Search over 9 crystals of space group Pm-3 for a net spin moment per atom of 0.074 μB, within 0.008 μB. Method: PBE. Program: VASP 6.6.1. One candidate per run. Earlier calculations give the volume per atom of each candidate:

\begin{tabular}{lr}
\hline
candidate & volume per atom (Å³) \\
\hline
CoIrW6 & 15.397 \\
V6NiSi & 12.886 \\
Mn6AlIn & 12.471 \\
AlCoMo6 & 14.944 \\
V6AlIn & 14.650 \\
CoIrMo6 & 15.105 \\
V6GaPb & 14.845 \\
V6AuSi & 13.755 \\
Ti6GaPb & 17.511 \\
\hline
\end{tabular}

For crystals of space group Pm-3, earlier results indicate that the net spin moment per atom is mostly smaller where the volume per atom is larger. The search uses this to decide which candidate to try. The first candidate is V6AlIn. Its net spin moment per atom is 0.284 μB. This is too high. The next candidate is Ti6GaPb, whose volume per atom is larger, at 17.511 Å³. It gives 0.067 μB. This is the one that was looked for, with the target of 0.074 μB met.